## The maximum zone-centre phonon frequency without LO shift of crystals of three elements: picking a crystal that meets a target

Here is a search problem. Which of these 13 crystals of three elements has a maximum zone-centre phonon frequency without LO shift of 181.9 cm⁻¹ to within 20.0 cm⁻¹? We answer it with SevenNet at the SevenNet-l3i5 level, one candidate after another.

To guide the choice, we use the mean atomic mass, which is known for all candidates:

| candidate | structure | mean atomic mass (u) |
|---|---|---|
| ZrTi3Si4 | Pmmm | 43 |
| Li2MnN2 | P-3m1 | 19 |
| ZrCr2N3 | Immm | 40 |
| Hg5Te3Se2 | R3m | 154 |
| ZnSnO3 | C2/m | 46 |
| Ta4VN5 | I4/m | 84 |
| Hg6Se5S | R3 | 136 |
| HfTaF6 | Fm-3m | 59 |
| CoNiB | Fmmm | 43 |
| MoSi2C3 | Imm2 | 31 |
| Fe3SnPb | R-3m | 99 |
| Zr3HfO8 | Immm | 48 |
| Ti2MnIr | P4/mmm | 86 |

This trend holds for crystals of three elements in earlier results: a higher mean atomic mass mostly comes with a lower maximum zone-centre phonon frequency without LO shift. It helps us decide which candidate to try.

We start with Ta4VN5, which gives 592.1 cm⁻¹.

Since the result exceeds the target, the next candidate has a higher mean atomic mass. This is Hg5Te3Se2 (154 u), which gives 150.2 cm⁻¹.

Using a linear estimate through the last two points, we aim for a mean atomic mass of about 149 u. That leads us to Hg6Se5S, with 136 u, and the result is 220.9 cm⁻¹.

At this point the exercise has a clear outcome. Following the rule, the wanted crystal should have a mean atomic mass from 136 u to 154 u, but no untried candidate lies in that interval. Of the crystals we did compute, Hg5Te3Se2 came nearest, with 150.2 cm⁻¹. In all, the search took three runs.